Elastic constant C44 among crystals of space group P4/nmm that contain oxygen

We looked for a crystal among 10 crystals of space group P4/nmm that contain oxygen whose elastic constant C44 is 38.4 GPa, with a tolerance of 1.0 GPa. Each candidate was calculated in turn with PBE+D3(BJ) in VASP.

Here are the mean nearest-neighbour distances of all the candidates, as found in earlier calculations.

| candidate | mean nearest-neighbour distance (Å) |
|---|---|
| HfSiO | 2.2184 |
| LiInO2 | 1.9853 |
| LiBiSO | 2.3594 |
| LaIO | 2.7473 |
| LuBiS2O | 2.4516 |
| YIO | 2.6119 |
| LaBiTe2O | 2.7303 |
| Bi2S2O | 2.5080 |
| BiClO | 2.5757 |
| YBiS2O | 2.4628 |

Previous results for crystals of space group P4/nmm that contain oxygen suggest that the mean nearest-neighbour distance and the elastic constant C44 tend to move in opposite directions: a larger mean nearest-neighbour distance mostly means a lower elastic constant C44. We let this guide our choice.

First we calculated LaIO: 18.4 GPa. Since this is too low, the next candidate should have a smaller mean nearest-neighbour distance. We chose BiClO (2.5757 Å) and got 26.2 GPa. From a straight line through the last two results, the target lies at a mean nearest-neighbour distance of about 2.3073 Å. The nearest candidate left is LiBiSO, with 2.3594 Å, giving 37.7 GPa. That is close enough, so this is the one.